The question is which of 12 crystals of space group I4/mmm that contain chlorine has a formation energy of −1.62 eV/atom, within 0.07 eV/atom. The formation energy is calculated for one candidate at a time with PET-OMAD-S in UPET 0.3.1. Each candidate comes with a known mean atomic mass, listed here.

| candidate | mean atomic mass (u) |
|---|---|
| Cd4CCl4 | 67 |
| Li3ICl2 | 36 |
| Ca4CCl4 | 35 |
| K3BrCl2 | 45 |
| Pb4CCl4 | 109 |
| Cs2Cd2Br5Cl | 93 |
| Au3BrCl2 | 124 |
| CsK3I2Cl2 | 72 |
| Cu3BrCl2 | 57 |
| Ag3BrCl2 | 79 |
| K2Na3Cl5 | 32 |
| Cs3KI2Cl2 | 95 |

The choice of candidates is guided by earlier results for crystals of space group I4/mmm that contain chlorine, in which a higher mean atomic mass has mostly gone together with a higher formation energy.

The first candidate is Cd4CCl4, and its formation energy comes out at −0.32 eV/atom. The result is too high, so a crystal whose mean atomic mass is lower comes next. That is K2Na3Cl5 (32 u), which gives −1.87 eV/atom. A linear estimate from the last two results points to a mean atomic mass of roughly 38 u. The nearest remaining crystal is Li3ICl2 (36 u), and its result is −1.64 eV/atom. This crystal fits the requirement, so no further candidates need to be checked.